The aim is to find, among 12 crystals that contain mercury, a crystal whose maximum zone-centre phonon frequency without LO shift is 327.0 cm⁻¹ to within 3.0 cm⁻¹. The maximum zone-centre phonon frequency without LO shift was computed with Stillinger-Weber in LAMMPS 22 Jul 2025, one candidate at a time.

Below, the candidates are listed together with their volume per atom from earlier calculations.

```
candidate    structure  volume per atom (Å³)
Zn2Cd3HgTe6         Cm                  32.0
Cd2HgTe2S         P3m1                  30.7
Hg6Se5S             R3                  27.6
ZnCdHg2Te4        Pmm2                  32.3
ZnHg3Te4         P-4m2                  32.3
Hg4Te2SeS        P-42m                  30.0
Zn3CdHgTe5          Cm                  30.4
Hg5Se4S            R3m                  27.5
Cd3HgTe3S           Pm                  31.5
Hg4Te3Se           R3m                  32.2
ZnCdHg4Se6          Cm                  27.1
ZnHg2Te2Se        Imm2                  29.8
```

Earlier results for crystals that contain mercury show that those with a larger volume per atom mostly have a lower maximum zone-centre phonon frequency without LO shift. We use this to guide the choice of candidates.

1. We started with ZnHg2Te2Se, which gives 292.5 cm⁻¹.
2. Since the result is too low, we moved to a smaller volume per atom and calculated Hg5Se4S (27.5 Å³), obtaining 334.6 cm⁻¹.
3. Fitting a straight line to the last two results gives a volume per atom of about 27.9 Å³ for the target. The next candidate is Hg6Se5S (27.6 Å³), the nearest one remaining, which gives 328.3 cm⁻¹.

This crystal therefore meets the requirement, and no further candidates need to be calculated.